### Strain along [111] under uniaxial stress as a route to a target minimum direct gap in Si3As4 (P-43m)

Calculations with WC in FLEUR are used to find at which strain along [111] under uniaxial stress the minimum direct gap of Si3As4 (P-43m) comes to 0.37 eV, within 0.01 eV. The crystal structures had been relaxed with r2SCAN before these calculations. Runs could be performed at -4.5, -3, -1.5 and 0 % and at no other settings.

Starting at -1.5 %, the value obtained is 0.45 eV. Too high as it stands, the result leaves the direction open, so the next run is placed at -4.5 %. It gives 0.30 eV. By a linear estimate from the last two runs, the target lies at about -3.1 %. At -3 %, the nearest setting available, the value is 0.37 eV. Since this is within the tolerance of the target value, the search was complete after three runs.